At what biaxial strain in the (0001) plane does the maximum zone-centre phonon frequency without LO shift of MgSiN2 (R3m) reach 1043.5 cm⁻¹, within 3.0 cm⁻¹? To be settled by PBE calculations in VASP 6.6.1. Calculations are limited to the settings -3, -1.5, 0, +1.5 and +3 %.

First run at +1.5 %: 1015.0 cm⁻¹.

Result below target, direction not yet known. A further run at -1.5 % gives 1045.3 cm⁻¹.

This is close enough to 1043.5 cm⁻¹, so the search ends here, after two runs.